At which biaxial strain in the (0001) plane does the volume per atom of CrMoCN (P3m1) reach 9.23 Å³, within 0.03 Å³? Calculations with PBEsol in Quantum ESPRESSO 7.5 are used to find out. The available settings are limited to -2, -1, 0, +1 and +2 %.

The search opens with a run at +1 %. The result is 9.17 Å³.

The value so far is too low. Since stretching a crystal usually gives it more volume, the next run uses +2 %, which gives 9.31 Å³.

The search ends without a match. The target of 9.23 Å³ falls between the results for the neighbouring settings +1 % and +2 %, and both miss the tolerance. +1 % comes closest with 9.17 Å³. Interpolating linearly puts the target at roughly +1.4 %.